Setting the band gap of TiSiGeO6 (P2) through the strain along [010] under uniaxial stress

I search for the strain along [010] under uniaxial stress that gives TiSiGeO6 (P2) a band gap of 6.87 eV, within 0.01 eV. The runs use GLLB-SC in GPAW 26.7.0. The geometries are those relaxed with r2SCAN, a separate step with another method. I can run the calculations at -3, -2, -1 and 0 % and at no other settings.

Starting at 0 %, I get a value of 6.84 eV.

A value below the target came from the very first run, which used an extreme setting. Only the settings on the opposite side are left, and -1 % is tried next, giving 6.87 eV.

At -1 % I get 6.87 eV, which is within range of 6.87 eV. That takes two runs.